The question considered here is which biaxial strain in the (110) plane gives AlCu (P4/mmm) an in-plane stress of -5.98 GPa, to within 0.60 GPa. It is answered with r2SCAN calculations carried out in the unnamed code. The set of settings at which calculations were possible is limited to -2, -1, +1 and +2 %.

The first calculation, at -1 %, gives -2.91 GPa.

Given that the present result is too high, and given that more stretching needs more tensile stress, the appropriate next setting is -2 %. It gives -6.11 GPa.

This value meets the target of -5.98 GPa within the tolerance, so no further runs are required.

An interpolation between the runs places the exact value of -5.98 GPa at approximately -1.96 %.